Selection among crystals of space group R-3 that contain oxygen by density

Candidates: 13 crystals of space group R-3 that contain oxygen. The density of each is calculated in turn with SCAN in VASP until one reaches 5.5 g/cm³ within 0.1 g/cm³.

Known mean atomic mass for all candidates:

```
candidate	mean atomic mass (u)
La2ScAlO6	45
Ba2LaIrO6	70
CaPtB2O6	35
VAgO3	41
LaScB2O6	30
Li2SbAsO6	31
Ba2LaTaO6	69
VCuO3	32
CrIn6O12	49
In6TeO12	53
LiVO3	21
In6MoO12	51
LiNbO3	30
```

The choice of candidate follows a trend seen in earlier results for crystals of space group R-3 that contain oxygen. There, a higher mean atomic mass mostly comes with a higher density. The first candidate is Li2SbAsO6, with a density of 4.9 g/cm³. The last value is too low. Moving to a higher mean atomic mass, the next candidate is VAgO3, with 41 u. It gives 5.8 g/cm³. By a linear estimate from the last two results, the target lies at a mean atomic mass near 38 u. CaPtB2O6, at 35 u, is the closest remaining candidate and gives 5.5 g/cm³. This is the crystal sought, and the search ends.